## Finding a crystal of the right isotopically pure lattice thermal conductivity at 300 K among crystals that contain arsenic

The task is to find which of 10 crystals that contain arsenic has an isotopically pure lattice thermal conductivity at 300 K of 45.0 W/(m K), within 1.0 W/(m K). The isotopically pure lattice thermal conductivity at 300 K is calculated for one candidate at a time, with r2SCAN in the unnamed plane-wave code. We begin from the transverse speeds of sound obtained in earlier calculations, shown for each candidate in the table that follows.

| candidate | structure | transverse speed of sound (km/s) |
|---|---|---|
| CdPbAs2 | I-42d | 1.79 |
| In4As3P | P-43m | 2.38 |
| In2CuAsSe2 | I-4m2 | 2.09 |
| In2AsP | P3m1 | 2.48 |
| GaAs | zinc blende | 3.01 |
| Ga2InSbAs2 | P3m1 | 2.50 |
| CdGeAs2 | I-42d | 2.37 |
| GaAs | wurtzite | 2.99 |
| Zn2SiGeAs4 | I-4 | 3.03 |
| CdSiAs2 | I-42d | 2.63 |

To decide which candidate to try, we rely on earlier results for crystals that contain arsenic, in which those with a higher transverse speed of sound mostly also have a higher isotopically pure lattice thermal conductivity at 300 K.

For the first candidate, CdPbAs2, the calculation gives 8.7 W/(m K). The result is too low, so we pick CdSiAs2, which has a higher transverse speed of sound of 2.63 km/s. Its calculation gives 8.1 W/(m K). The result for CdSiAs2 moved away from the target, against the rule of thumb, so the transverse speed of sound is not all that counts. The search continues nonetheless. Since the result is below the target, we turn to a crystal with a higher transverse speed of sound, namely GaAs (zinc blende) (3.01 km/s). It gives 45.1 W/(m K). We have therefore found the crystal in question and can stop here.